For Mg2SiSnN4 (C2), the lattice parameter b is to be brought to 4.6688 Å, within 0.0060 Å, by choosing the pressure. Calculations with PBE in VASP at different settings settle the question. Here the available settings are 0, 4, 8, 12 and 16 GPa, and results exist for no others.

We begin at 0 GPa and obtain 4.7426 Å. The result up to now is too high. It is known that pressure usually shortens the lattice parameters, so the setting should be changed in that sense, and we therefore try 8 GPa, obtaining 4.6705 Å. This is within the tolerance, so the search ends here after two runs.